We ask at which shear strain between [100] and [001] the minimum direct gap of ScAlN2 (P4/mmm) reaches 0.45 eV within 0.01 eV, and answer this with PBEsol calculations in the unnamed code. We compute this quantity only at 0, +1.5, +3 and +4.5 %.

At +3 %, the calculation yields 0.50 eV. Being too high, this result needs a second run to indicate the direction. At +1.5 %, we obtain 0.56 eV.

From a linear estimate, the target lies at about +4.2 %. The nearest setting we can use is +4.5 %, and it yields 0.44 eV. The result meets the tolerance, and no further runs are needed.